The aim here is to find the strain along [100] under uniaxial stress that gives AlGa2Sb3 (Imm2) a minimum direct gap of 0.87 eV, within 0.01 eV. I ran the calculations with HSE06 in VASP. I took the crystal structures as relaxed with PBE and did not relax them again. The available settings are 0, +1, +2 and +3 %. No runs are possible between or beyond these values.

The search began at 0 %, with a result of 0.95 eV. My first run used a setting at one end of the available range, and its value was already too high. That left only the settings on one side, so I ran +2 % next, which gave 0.79 eV. Following a straight line through the last two runs leads to about +1.0 %. The nearest available setting, +1 %, gave 0.87 eV. Since this lies within the tolerance, no further runs were needed. The search took three runs in total.